### Target volume per atom of GaIn2Te3 (C2/m): scan over share of In replaced by Al

We searched for the share of In replaced by Al that brought the volume per atom of GaIn2Te3 (C2/m) to 29.767 Å³, within 0.200 Å³, using PET-OMat-S calculations in UPET. Runs were limited to 0, 25, 50, 75 and 100 %, and the answer was sought among these settings only.

The first run, at 50 %, gave 27.824 Å³. Because the value was too low and one run could not tell the direction, the next run was placed at 25 %. It gave 28.744 Å³. The change was in the right direction but too small, so we went on to 0 % and obtained 29.654 Å³. That result was close enough to 29.767 Å³, so the search stopped after three runs.